Target: a density of 4.76 g/cm³ ± 0.01 g/cm³ for YSc2N3 (I4/mmm). Setting varied: biaxial strain in the (001) plane. Method: PET-OMat-S, run in UPET 0.3.1. Only the settings 0, +0.8, +1.6 and +2.4 % are available for runs.

Starting at 0 %, the result is 4.82 g/cm³.

So far the value is too high, and stretching a crystal usually lowers its density. Hence the next run uses +1.6 %. Result: 4.70 g/cm³.

A linear estimate from the last two runs gives about +0.80 %. The next run uses the nearest setting, +0.8 %, and gives 4.76 g/cm³.

This lies within the tolerance of the target, so no further run is needed. Total: three runs.